The question addressed here is the biaxial strain in the (0001) plane needed for the volume per atom of Zn7Se3S4 (R3m) to reach 21.292 Å³ within 0.030 Å³. It is answered by Stillinger-Weber calculations run in LAMMPS. Calculations are available only at -0.75, 0, +0.75 and +1.5 %.

The initial run is made at 0 % and gives 21.133 Å³. So far the value is too low. It is known that stretching a crystal usually gives it more volume. The next run accordingly used +0.75 % and obtained 21.311 Å³. This satisfies the tolerance around the target 21.292 Å³, and the search concludes after two runs.